**ZrHfTiSe6 (single layer): locating a target film height as a function of biaxial strain in its plane**

The biaxial strain in its plane required for the film height of ZrHfTiSe6 (single layer) to reach 3.18 Å, within a tolerance of 0.01 Å, is located by a series of PBE runs in GPAW 26.7.0. Runs could be performed at -2.4, -1.2, 0, +1.2 and +2.4 % only.

A value of 3.22 Å results from the initial calculation at 0 %.

A value above the target is obtained, so a second point is required to establish the trend. At +1.2 %, 3.18 Å results. With this value, the target of 3.18 Å is reached within the tolerance after two runs, and the search was stopped.